The aim is to find the biaxial strain in its plane that brings the maximum zone-centre phonon frequency without LO shift of MoTeSe (single layer) to 319.28 cm⁻¹, within 0.80 cm⁻¹. We answer this with PBEsol in Quantum ESPRESSO. The available settings are limited to 0, +1.2, +2.4 and +4.8 %.

At 0 %, the first calculation yields 326.45 cm⁻¹.

Because the first run already sits at the end of the available range and its result is too high, the search continues on the one remaining side with +1.2 %, which yields 322.98 cm⁻¹.

A straight line through the last two runs reaches the target at about +2.5 %. The nearest available setting is +2.4 %, which gives 319.39 cm⁻¹.

The search therefore ends after three runs, since the result falls within the tolerance.